Among 13 crystals of three elements, we look for a band gap of 2.1 eV, to within 0.1 eV, running HSE06+D3 in VASP for one candidate after another. Each candidate's volume per atom, known from earlier calculations, is shown in the table.

```
candidate,volume per atom (Å³)
AlIn2Se3 (P1),28.4
ZrHfSe6 (P-1),24.0
InBi3S6 (R3m),25.4
In2TeSe (Cm),33.4
Al2TeSe (P-6m2),28.4
SiBiTe3 (R-3),33.7
MgAl2Se4 (R-3m),24.1
Ba3PbO4 (Amm2),20.2
SiSbTe3 (R-3),32.4
ZrSn3Se8 (P2/m),26.6
PNF2 (Cmc2_1),14.0
InBiTe3 (R3m),32.9
H4C8N (P-1),10.5
```

For crystals of three elements, a larger volume per atom has mostly gone with a smaller band gap in earlier results. The choice is guided by that.

First up: InBi3S6, with a band gap of 1.6 eV. That is too low, so a crystal with a smaller volume per atom is next: MgAl2Se4, whose volume per atom is 24.1 Å³. It gives 2.2 eV. This crystal is the one sought, matching 2.1 eV. The search ends after two runs.